Biaxial strain in the (001) plane needed for a given density of PtIrO4 (Pmmm)

For PtIrO4 (Pmmm), the biaxial strain in the (001) plane is adjusted until the density comes to 11.26 g/cm³, within 0.02 g/cm³. The density is calculated with MACE-MPA-0 in MACE. Runs are available only at -1.5, -1, -0.5 and 0 %.

Run one is at -1.5 % and gives 11.40 g/cm³. The last result was too high. The next setting was chosen on the side indicated by a known effect. That effect is that stretching a crystal usually lowers its density. With -1 %, the value is 11.31 g/cm³. From a straight line through the last two runs, the target lies at about -0.72 %. At -0.5 %, the nearest setting, the result is 11.23 g/cm³. The search ends without a match. The target of 11.26 g/cm³ falls between the results for -1 % and -0.5 %. These are adjacent settings. Neither is within the tolerance. -0.5 % comes closest, at 11.23 g/cm³. Interpolating linearly gives about -0.69 %.